### Which of the point defects in crystals that contain indium has the wanted change in volume per atom

Which of 9 point defects in crystals that contain indium has a change in volume per atom of -1.01 %, within 0.09 %? The change in volume per atom is calculated with PET-MAD-S 1.6+D3(BJ) in UPET, one candidate at a time. Each candidate's distance to the site's neighbours is already known from earlier calculations, as listed below.

| candidate | crystal structure | defect | mean distance to neighbours (Å) |
|---|---|---|---|
| In6AsP5 | Cm | Se-doped, cell of 24 atoms | 2.7138 |
| InGaZnO4 | R3m | 14.3% Si | 1.7534 |
| In3AsP2 | Pmm2 | Ge-doped, cell of 24 atoms | 2.5658 |
| LiIn2AgTe4 | I-4 | Na-doped, cell of 32 atoms | 2.9122 |
| Ga3InAs4 | P3m1 | Se-doped, cell of 48 atoms | 2.5931 |
| GaIn7Se8 | Pm | 12.5% P | 2.5101 |
| GaInP2 | R3m | Si-doped, cell of 28 atoms | 2.4308 |
| In5SbAs4 | Cm | 6.67% Pb | 2.7255 |
| InAlSb2 | P3m1 | Se-doped, cell of 36 atoms | 2.7456 |

In earlier results for point defects in crystals that contain indium, distance to the site's neighbours and change in volume per atom mostly rise together. A candidate with a larger distance to the site's neighbours is therefore expected to have a larger change in volume per atom.

The search starts with Na-doped LiIn2AgTe4, which gives 1.95 %. That is too high, so the next candidate has a smaller distance to the site's neighbours: InGaZnO4 with 14.3% Si, at 1.7534 Å. It gives -0.98 %. This is the crystal that was looked for, so the search ends.